One by one, 15 crystals that contain sodium can be calculated with WC in FLEUR MaX-R8.1. The question is which of them has a band gap of 6.449 eV, within 0.100 eV. The atomic positions and cell shapes were taken from r2SCAN relaxations done beforehand.

The following table lists the known mean atomic mass of each candidate.

| candidate | structure | mean atomic mass (u) |
|---|---|---|
| Na3Sb | P6_3/mmc | 47.7 |
| NaPt3C | P6/mmm | 124.0 |
| Na2V3TeS6 | P-62m | 43.2 |
| NaLaZr2O6 | P4/mmm | 44.0 |
| NaSr2SiBr | P4mm | 61.2 |
| NaMgSb | P4/nmm | 56.4 |
| NaLuS2 | R-3m | 65.5 |
| NaLiY2S4 | C2/m | 42.0 |
| BaNaTiNbO6 | F-43m | 39.7 |
| NaBiTe2 | I4_1/amd | 121.8 |
| NaHg | CsCl type | 111.8 |
| Na2Zn2O3 | P2_1/c | 32.1 |
| NaF | rock salt | 21.0 |
| NaRhO2 | R-3m | 39.5 |
| NaSn2BiO6 | P4/mmm | 56.5 |

Within crystals that contain sodium, earlier results link a higher mean atomic mass to a smaller band gap in most cases. That link steers the choice.

1. First up is NaBiTe2, which gives 0.367 eV.
2. Since the result is too low, the search turns to NaF, whose mean atomic mass is lower at 21.0 u. Its result is 6.468 eV.

The value lies within the tolerance, which makes this crystal the answer to the search.